Calculations with PBEsol in VASP determine the pressure at which the lattice parameter c of FeNiP2Br2 (Pm) comes to 5.5239 Å, within 0.0040 Å. Calculations are available only at 0, 3, 6 and 9 GPa.

The first run, at 0 GPa, gives 5.6100 Å. The value so far is too high. Since pressure usually shortens the lattice parameters, the next setting is 6 GPa, which gives 5.5504 Å. A linear estimate from the last two runs puts the target near 8.7 GPa. The closest setting available is 9 GPa, which gives 5.5214 Å. The result is within the tolerance, so the search stops here, after three runs.